Screening crystals that contain iridium for a chosen longitudinal speed of sound

Of 9 crystals that contain iridium, one was sought with a longitudinal speed of sound of 6.2 km/s, within 0.1 km/s. The longitudinal speed of sound was calculated candidate by candidate, using PET-MAD-S 1.6 in UPET. Listed below is the mean atomic mass of each candidate, known in advance.

```
candidate   structure  mean atomic mass (u)
IrWO5            Amm2                    65
TiIrSi2        P2_1/m                    74
Ti2PtIrSi4         Pm                    74
IrWGe2        Heusler                   130
Pt3IrSi4           Pm                   111
CdIrSi3          I4mm                    78
Cu2Ir       CdI2 type                   106
Al2CuIr        P4/mmm                    77
Y4Zn2CuIr        R-3m                    93
```

The next candidate was chosen using earlier results for crystals that contain iridium, in which a higher mean atomic mass mostly came with a lower longitudinal speed of sound.

Run 1 was on Pt3IrSi4. The longitudinal speed of sound came to 4.7 km/s. Too low, so a crystal with a lower mean atomic mass was taken next: IrWO5 (mean atomic mass 65 u). It gave 6.2 km/s. That matched the target of 6.2 km/s within the tolerance, and the search among crystals stopped here.